Which of 11 crystals of space group Imm2 has a maximum zone-centre phonon frequency without LO shift of 290.1 cm⁻¹, within 10.0 cm⁻¹? We calculate the maximum zone-centre phonon frequency without LO shift one candidate at a time with SevenNet-0 in SevenNet. Known values of the bulk modulus, taken from earlier calculations, are given for all candidates in the table.

```
candidate   bulk modulus (GPa)
AlGa3InSb5                41.3
TaNbAsP                  171.2
Zn4Cd3O7                 114.2
TaW3Si7Ge                192.7
Hf2SiC                   148.6
Ti2Mo2CN                 207.0
ZrTiNbN3                 282.5
GaIn2As2P                 52.1
TaNb5N6                  321.9
YScInN3                  165.8
AlGa4As5                  60.0
```

Guiding the search is a trend seen earlier in crystals of space group Imm2, whose members with a higher bulk modulus mostly show a higher maximum zone-centre phonon frequency without LO shift. First up is ZrTiNbN3: 461.6 cm⁻¹. Too high. Moving to a lower bulk modulus, we try Hf2SiC (148.6 GPa) and get 488.1 cm⁻¹. This run on Hf2SiC went the wrong way, showing that bulk modulus is not the only factor. We continue the search. With the result too high, we turn to GaIn2As2P, which has a lower bulk modulus (52.1 GPa). Result: 299.5 cm⁻¹. The search is therefore over: this crystal meets 290.1 cm⁻¹.